## Determination of the pressure at which Al2Ga6Te3Se3S2 (Pm) attains a given volume per atom

For Al2Ga6Te3Se3S2 (Pm), the volume per atom depends on the pressure. The aim is to find the setting that gives 25.76 Å³ within a tolerance of 0.20 Å³, and PBE+D3(BJ) calculations in GPAW are used for this. Only a limited set of settings is available for the calculations, namely 0, 1.5, 3, 4.5 and 6 GPa.

At 3 GPa, the calculation yields 23.87 Å³. The next setting is fixed by the observation that pressure lowers the volume per atom. As the present value is too low, the run is made at 1.5 GPa. It gives 24.68 Å³. If the last two points are joined by a straight line, the target is met at roughly -0.5 GPa. At 0 GPa, the nearest setting that can be used, the result is 25.82 Å³. The required value, 25.76 Å³, is reproduced within the tolerance, and the search is concluded.